The search concerns Cu2SiS3 (Cmc2_1): which strain along [100] under uniaxial stress gives a band gap of 1.52 eV, within 0.01 eV? It is carried out with r2SCAN+rVV10 in the unnamed plane-wave code. No settings other than -2, -1, 0, +1 and +2 % are available for runs.

The first run is made at +1 %. Result: 1.54 eV. The result exceeds the target. To learn the direction, a second run is made at −1 %. It gives 1.49 eV. The last two runs, joined by a straight line, point to about +0.2 %. At 0 %, the nearest available, 1.52 eV is obtained. This is close enough to the target. The search was completed in three runs.

The runs are collected in the following table, in the order in which they were carried out.

```
strain (%)  band gap (eV)
1                    1.54
−1                   1.49
0                    1.52
```